Tuning the uniaxial stress of TaP (I4_1md) by strain along [001] under uniaxial stress

The aim is to find the strain along [001] under uniaxial stress at which the uniaxial stress of TaP (I4_1md) reaches 4.5 GPa, within 0.4 GPa. This is determined with LDA calculations in GPAW. Runs are available at -2, -1, +1 and +2 % and at no intermediate or further settings.

Starting at -2 %, the calculated value is -4.6 GPa. It is known that more stretching needs more tensile stress. With the current value too low, this points to -1 % as the next setting. The run gave -2.4 GPa. A linear estimate based on the last two runs gives +2.1 %. This is rounded to the nearest available setting, +2 %, which gives 4.3 GPa. Since this is close enough to 4.5 GPa, the search is complete.